A target longitudinal speed of sound among crystals of space group Pmm2

To find a longitudinal speed of sound of 3.9 km/s within 0.1 km/s among 8 crystals of space group Pmm2, the candidates are calculated one by one with SevenNet-l3i5 in SevenNet 0.13.0. The following table reports the volume per atom of each candidate from earlier calculations.

| candidate | volume per atom (Å³) |
|---|---|
| Ti2VWSi4 | 14.559 |
| In4SbAsP2 | 29.628 |
| TaNb3As2P2 | 17.044 |
| HfTiW2Si4 | 15.736 |
| Ga4SbAsP2 | 23.496 |
| MgZnTeSe | 28.553 |
| Al4SbAsP2 | 23.630 |
| TaWMo2P4 | 14.940 |

Within crystals of space group Pmm2, earlier results link a larger volume per atom to a smaller value of longitudinal speed of sound in most cases. The candidates are chosen accordingly.

The search starts with Ga4SbAsP2, whose longitudinal speed of sound comes out as 4.6 km/s. To bring the value down, the next candidate is MgZnTeSe, with a larger volume per atom of 28.553 Å³. Its result is 3.9 km/s. With this result the search for a crystal matching 3.9 km/s is complete.